Finding a crystal with the required minimum direct gap among crystals that contain gallium

The minimum direct gap is to be 0.50 eV, within 0.09 eV, for one of 11 crystals that contain gallium. Candidates are calculated singly with PBE+D3(BJ), using GPAW 26.7.0. The following table lists the mean nearest-neighbour distance for each candidate, taken from earlier calculations.

| candidate | mean nearest-neighbour distance (Å) |
|---|---|
| Ga4Se3S (P-6m2) | 2.44 |
| Ga4Te2SeS (Cm) | 2.48 |
| Al2Ga6Te3Se3S2 (Pm) | 2.47 |
| Ga7InSe4S4 (Cm) | 2.42 |
| Ga2SeS (Cm) | 2.40 |
| Al2GaN3 (P3m1) | 1.91 |
| GaAlP2 (P-4m2) | 2.37 |
| Ga3AsP2 (P3m1) | 2.39 |
| AlGaO3 (R-3) | 1.90 |
| AlGa2InS4 (P3m1) | 2.39 |
| Al2GaSb3 (P3m1) | 2.66 |

We are guided by earlier results for crystals that contain gallium: where the mean nearest-neighbour distance is larger, the minimum direct gap is mostly smaller.

1. We begin with AlGaO3, which gives 3.95 eV.
2. The value is too high. Moving to a larger mean nearest-neighbour distance, Ga4Te2SeS (2.48 Å) gives 0.55 eV.

This crystal therefore meets the requirement, which ends the search.